Finding the pressure that gives TiO2 (Fd-3m) a chosen volume per atom

The aim of this experiment is to find the pressure at which TiO2 (Fd-3m) has a volume per atom of 24.69 Å³, with a tolerance of 0.06 Å³. The runs use PBE in VASP. Calculations are available only at the following settings: 0, 1.5, 3 and 4.5 GPa.

A first calculation at 3 GPa returns 23.97 Å³. Because pressure lowers the volume per atom, a result that is too low tells us which side to search next. The protocol takes 1.5 GPa and obtains 24.34 Å³. A straight line through the last two runs reaches the target at about 0.1 GPa. The nearest available setting is 0 GPa, which gives 24.73 Å³. With this the target of 24.69 Å³ is met within the tolerance, and the search is complete.